The aim here is a lattice parameter a of 7.4049 Å for ScAl2 (cubic Laves), accurate to 0.0060 Å, and the setting to vary is the share of Al replaced by Ga. All runs use PBEsol in VASP 6.6.1. It is worth stating the constraint explicitly: the only settings available for runs are 0, 25, 50, 75 and 100 %.

The first calculation is done at 25 %. It gives 7.4850 Å. The result lies above the target, and one run alone does not tell us the direction. At 0 % we get 7.5297 Å. A linear estimate from the last two runs puts the target at roughly 70 %. The nearest setting is 75 %, which gives 7.4233 Å. We are closer, though not yet there. Continuing to 100 %, we find 7.4054 Å. That meets the tolerance, and we can stop after four runs.